The question is which biaxial strain in the (0001) plane gives LaAl2BiO6 (R32) an in-plane stress of −2.786 GPa, allowing a deviation of 0.600 GPa. I answer it with VASP, at the PBE level. For this question I am restricted to runs at -1.5, -0.75, +0.75 and +1.5 %.

The run at +1.5 % comes first and gives 5.873 GPa. Because more stretching needs more tensile stress, a value that is too high tells me which side to search. I choose +0.75 % and obtain 3.013 GPa. A linear estimate from the last two runs puts the target near −0.77 %. I run at −0.75 %, the closest available setting, and get −3.183 GPa. With this value inside the tolerance, the search is complete after three runs.